### Adjustment of pressure to set the change in volume per atom of Ba2TiNbO6 (P4/mmm)

Problem: find the pressure at which the change in volume per atom of Ba2TiNbO6 (P4/mmm) reaches -3.835 % within 0.200 %. The change in volume per atom is calculated with PBEsol in Quantum ESPRESSO 7.5. The set of permitted settings is restricted to 2.5, 5, 7.5 and 10 GPa.

The search begins at 5 GPa, where the value obtained is -2.561 %. The value exceeds the target, and the direction of the dependence is not yet known. A second run at 10 GPa gives -4.803 %. A straight line through the last two runs reaches the target at about 7.8 GPa. The nearest available setting is 7.5 GPa, which gives -3.719 %. With this result the target of -3.835 % is reached within the tolerance, and the search stops.

All runs described above are listed below in the order in which they were made.

```
pressure (GPa)  change in volume (%)
5                             -2.561
10                            -4.803
7.5                           -3.719
```